We require the biaxial strain in the (001) plane that brings the minimum direct gap of TiSi3C4 (P-4m2) to 1.25 eV (tolerance 0.01 eV). Runs were made with VASP at the PBEsol level. Runs are limited to -2, -1, 0, +1 and +2 %, and no intermediate settings are available.

The initial run was made at 0 % and gave 1.27 eV. The value is above the target. With only one point the direction is unknown, so we tried +1 %, which gives 1.29 eV. The last two runs, joined by a straight line, point to about −1.0 %. The run at −1 %, the nearest available, gives 1.25 eV. The value falls within tolerance, which concludes the search after three runs.